**Choosing the share of Al replaced by In that gives Al2GaAsP2 (Cm) a wanted lattice parameter b**

Here the task is to find which share of Al replaced by In gives Al2GaAsP2 (Cm) a lattice parameter b of 4.007 Å, within 0.010 Å, and r2SCAN calculations in VASP do the work. We're limited here, because the only settings available for a run are 0, 25, 50, 75 and 100 %.

First we try 0 %. That gives 3.915 Å. An extreme setting was tried first, and its value is too low. The search therefore moves to the remaining side, starting with 50 %, which yields 4.007 Å. This lands close enough to 4.007 Å, so we are done after two runs.